Dependence of the maximum zone-centre phonon frequency without LO shift of MgGa2GeN4 (I-4) on the biaxial strain in the (001) plane

The question here is which biaxial strain in the (001) plane gives MgGa2GeN4 (I-4) a maximum zone-centre phonon frequency without LO shift of 658.3 cm⁻¹, within 1.0 cm⁻¹. It is answered by a series of PET-OMat-S calculations in UPET 0.3.1. Calculations are available only at the settings -0.75, 0, +0.75 and +1.5 %.

A first calculation at -0.75 % gives a value of 676.4 cm⁻¹. First run: extreme setting, value too high. Only the settings on one side remain, so +0.75 % comes next. Result: 657.7 cm⁻¹. This meets the target of 658.3 cm⁻¹ within the tolerance, and the search concludes after two runs.